For CsAgF3 (I4/mcm), the biaxial strain in the (100) plane is sought that yields a volume per atom of 17.11 Å³, with a tolerance of 0.03 Å³. Answers are obtained from r2SCAN calculations carried out with VASP 6.6.1. Calculations could be carried out only at -3.6, -2.4, -1.2 and 0 %.

A first calculation is made at 0 %, giving 17.47 Å³. The value obtained so far is too high. Since stretching a crystal usually gives it more volume, the next run used -2.4 %, which gave 17.11 Å³. The value thus meets the target of 17.11 Å³ within the stated tolerance, and the search ends here after two runs.